The question was at which pressure the change in volume per atom of ScInCdO4 (R3m) comes to -5.8 %, within 0.2 %. I answered it by calculations with PBEsol in the unnamed code. Runs are possible only at the following settings: 2.5, 5, 7.5 and 10 GPa.

At 2.5 GPa, the first calculation gave -1.6 %. With the extreme setting of the first run giving too high a result, every remaining candidate lay on a single side of it. Of these, 7.5 GPa was tried next, and the calculation returned -4.5 %. Drawing a straight line through the last two results, one arrives at about 9.7 GPa. The closest setting available is 10 GPa, and it gave -5.8 %. With this result the target is met within the tolerance, after three runs.